The task is to find the biaxial strain in the (001) plane that gives MgSn3O4 (Amm2) a maximum zone-centre phonon frequency without LO shift of 563.8 cm⁻¹, to within 2.0 cm⁻¹. The maximum zone-centre phonon frequency without LO shift is calculated with PBE+D3(BJ) in VASP. Runs are possible at -0.8, 0, +0.8 and +1.6 % and at no other setting.

Starting at +0.8 %, we obtain 554.4 cm⁻¹. The value falls short of the target. To learn the direction, we try −0.8 %, which gives 574.9 cm⁻¹.

A straight line through the last two runs reaches the target at about +0.07 %. The nearest available setting is 0 %, and it gives 565.1 cm⁻¹. This value is close enough to the target of 563.8 cm⁻¹. No further run is needed.